The question is: what pressure brings the band gap of Ca2ZrSnO6 (P4/mmm) to 2.97 eV, to within 0.03 eV? The calculations use PBE in GPAW 26.7.0. The available settings are 0, 2.5, 5, 7.5 and 10 GPa. Values between them cannot be run.

The first setting tried is 10 GPa, which gives 3.29 eV. The result of the first run, made at the edge of the range of settings, was above the target. This leaves settings on one side only. Of these, 5 GPa is run next, with the result 2.99 eV. This is within the tolerance, so the search ends.